# The electron mean free path at 300 K of Zn (hcp) as a function of biaxial strain in the (0001) plane: search for the target value

The biaxial strain in the (0001) plane at which the electron mean free path at 300 K of Zn (hcp) reaches 12.37 nm within 0.20 nm is sought. It is determined by PBEsol calculations with the unnamed code. Calculations can be carried out only at -1, 0, +1 and +2 %.

The first run, at +2 %, gives 15.62 nm.

With the end of the range already tried and found too high, the remaining settings all lay on one side. Of these, +1 % was chosen next. It gave 14.57 nm.

A linear estimate from the last two runs puts the target near -1.1 %. At -1 %, the closest setting available, 12.44 nm is obtained.

This result lies within the tolerance of the target value, so no further runs were made.